The task is to find, among 15 crystals of space group Pm, a crystal whose longitudinal speed of sound is 4.914 km/s, within 0.200 km/s. Each candidate is calculated in turn with SevenNet-0 as implemented in SevenNet.

As a starting point, the table below gives the volume per atom of each candidate, taken from earlier calculations.

| candidate | volume per atom (Å³) |
|---|---|
| Sc2GaSbTe5Se | 32.01 |
| MgCuO2 | 12.58 |
| PtPb3Te2Se2 | 30.81 |
| Ga6Sb2AsP3 | 23.78 |
| Bi4IBr3O4 | 24.05 |
| Al6Sb2AsP3 | 23.76 |
| CoPdSi | 12.78 |
| Co5Ni3Si3Ge5 | 12.73 |
| HfTiW2Si4 | 15.05 |
| Cd4Te2SeS | 32.09 |
| Al5B3N8 | 8.81 |
| In6Sb2AsP3 | 30.10 |
| Ag2PdSn | 18.42 |
| Al2GaInO6 | 11.11 |
| HfCo2Si4Ge | 14.94 |

Among crystals of space group Pm, a larger volume per atom has mostly gone together with a lower longitudinal speed of sound in earlier results, and the choice of candidates is guided by this. Starting with HfTiW2Si4, we obtain a longitudinal speed of sound of 4.651 km/s. The result lies below the target. Moving to a smaller volume per atom, we calculate HfCo2Si4Ge (volume per atom 14.94 Å³) and find 5.040 km/s. This value agrees with the target of 4.914 km/s within the tolerance, so this crystal is the one looked for.